We looked for a crystal among 10 crystals that contain oxygen whose volume per atom is 12.6 Å³, within 0.2 Å³, calculating one candidate at a time using SevenNet-l3i5 in SevenNet 0.13.0. We already know the mean atomic mass for all candidates, as shown below.

```
candidate	mean atomic mass (u)
KLaTi2O6 (P4/mmm)	37
EuGaO3 (C2/m)	54
CdBiO3 (R3)	74
TiSe2O6 (P2_1/c)	34
Sr4Ta2AlGaO12 (P4/m)	50
Mg4ZnO5 (Immm)	24
LiFeS2O8 (C2/m)	21
Mg3SiO5 (R3m)	20
BeO (wurtzite)	13
TiGeO3 (cubic perovskite)	34
```

The choice is guided by earlier results for crystals that contain oxygen. In these, crystals with a higher mean atomic mass mostly also have a larger volume per atom.

1. First in line is CdBiO3. Its volume per atom is 15.1 Å³.
2. Too high, so we looked for a lower mean atomic mass. The choice is EuGaO3, whose mean atomic mass is 54 u, and the result is 14.5 Å³.
3. Since the value is too high, the next candidate should have a lower mean atomic mass. That is KLaTi2O6, at 37 u, and it yields 12.2 Å³.
4. Too low, so we looked for a higher mean atomic mass. The choice is Sr4Ta2AlGaO12, whose mean atomic mass is 50 u, and the result is 12.5 Å³.

That matches the target of 12.6 Å³, and the search ends with this crystal.